At what biaxial strain in the (10-10) plane does the in-plane stress of Ga6As5P (P3m1) reach 3.32 GPa, within 0.40 GPa? We answer this with PBEsol calculations in VASP 6.6.1. The calculations can be done at -2.4, -1.2, +1.2 and +2.4 %. No other settings are available.

The first try is at -1.2 %, and it gives -1.96 GPa.

The last value was too low. Since more stretching needs more tensile stress, the right move is toward +1.2 %. The result there is 1.80 GPa.

Using a straight line through the last two runs, we expect the target near +2.2 %. The closest setting is +2.4 %, and it gives 3.46 GPa.

That falls within the tolerance. We are done after three runs.